Here the search runs over crystals, not settings: 16 crystals of space group P-3m1, each calculated in turn with PBEsol in VASP 6.6.1, until one has a formation energy of −0.35 eV/atom within 0.07 eV/atom. Here is the mean nearest-neighbour distance of each candidate, as found in earlier calculations.

```json
[
  {"candidate": "BaSr2Hg3", "mean nearest-neighbour distance (Å)": 3.4011},
  {"candidate": "WMo2O9", "mean nearest-neighbour distance (Å)": 1.8957},
  {"candidate": "Ni2Pd7Sn2Sb", "mean nearest-neighbour distance (Å)": 2.6658},
  {"candidate": "LaIn2N3", "mean nearest-neighbour distance (Å)": 2.4081},
  {"candidate": "SrCd2P2", "mean nearest-neighbour distance (Å)": 2.7118},
  {"candidate": "TiAl3Ni2", "mean nearest-neighbour distance (Å)": 2.4896},
  {"candidate": "CaMg2N2", "mean nearest-neighbour distance (Å)": 2.2091},
  {"candidate": "Ti2CN4", "mean nearest-neighbour distance (Å)": 1.6410},
  {"candidate": "PdPtS2", "mean nearest-neighbour distance (Å)": 2.4918},
  {"candidate": "LaTiAl2O6", "mean nearest-neighbour distance (Å)": 1.9241},
  {"candidate": "ScTlCu2O4", "mean nearest-neighbour distance (Å)": 1.9074},
  {"candidate": "V3WP4", "mean nearest-neighbour distance (Å)": 2.3756},
  {"candidate": "Hf3Zn2Au", "mean nearest-neighbour distance (Å)": 2.8330},
  {"candidate": "Cs2MgHfBr6", "mean nearest-neighbour distance (Å)": 2.9076},
  {"candidate": "Al3Co2Ir", "mean nearest-neighbour distance (Å)": 2.4648},
  {"candidate": "Ta3CN2", "mean nearest-neighbour distance (Å)": 2.2228}
]
```

Among crystals of space group P-3m1, a larger mean nearest-neighbour distance mostly goes with a higher formation energy, according to earlier results. This helps us choose. First comes ScTlCu2O4: −1.50 eV/atom. The result is below the target, so we move to a larger mean nearest-neighbour distance. The crystal Ni2Pd7Sn2Sb, at 2.6658 Å, gives −0.36 eV/atom. This crystal meets the target within the tolerance, and the search ends after two runs.